Target: mean nearest-neighbour distance of Pb2CBr2O3 (P4/mbm) equal to 2.012 Å, tolerance 0.002 Å. Variable: pressure. Method: r2SCAN. Program: VASP 6.6.1. Runs are available only at the following settings: 0, 2.5, 5 and 7.5 GPa.

The first run is made at 0 GPa and gives 2.029 Å. The current result is too high. It is known that pressure usually brings the atoms closer together. Accordingly, 5 GPa is chosen next. Result: 1.999 Å. Assuming a linear dependence between the last two runs gives 2.8 GPa. The closest setting available, 2.5 GPa, yields 2.013 Å. The tolerance is met. No further runs are made.